The question is at which biaxial strain in the (001) plane the strain normal to the plane of MgZnO2 (Pmn2_1) reaches 2.019 %, within 0.200 %. I answered it with PBEsol calculations in VASP. Only -2, -1, +1 and +2 % are available as settings for the runs.

The first run is at +1 % and gives −1.135 %. So far the value is too low. The next setting follows from the fact that a crystal that is stretched in a plane usually gets thinner across it, which points to −1 %. Its result is 1.053 %.

The straight line through the two most recent points crosses the target at about −1.9 %. Running at −2 %, the nearest option, gives 2.063 %. That meets the target within the tolerance, and the search ends there.